Sought: which of 11 crystals of space group I4/mmm has a net spin moment per atom of 0.548 μB, within 0.040 μB. The net spin moment per atom is calculated with PBEsol in GPAW 26.7.0, one candidate at a time. Prior to these calculations, all structures had been relaxed with PBE. Earlier calculations give the following values of density of states near the Fermi level for the candidates.

\begin{tabular}{lr}
\hline
candidate & DOS within 0.2 eV of the Fermi level (states/eV per atom) \\
\hline
SrCr2As2 & 0.7 \\
Sr2RhO4 & 0.5 \\
Sr2CrO4 & 0.4 \\
Mn2Au & 0.7 \\
LuFe2B2 & 0.6 \\
BaCr2As2 & 0.8 \\
MgFe2B2 & 0.5 \\
FePd3 & 0.7 \\
Co2Au & 0.9 \\
LaCo2As2 & 0.6 \\
CsMn2P2 & 0.7 \\
\hline
\end{tabular}

Earlier results for crystals of space group I4/mmm show that those with a higher density of states near the Fermi level mostly have a larger net spin moment per atom. This was used to guide the choice.

The first candidate is FePd3, with a net spin moment per atom of 1.012 μB. Since the last value exceeds the target, a candidate with a lower density of states near the Fermi level is chosen. LuFe2B2 (0.6 states/eV per atom) gives 0.550 μB. With this, a crystal matching the target of 0.548 μB is identified. The search ends here.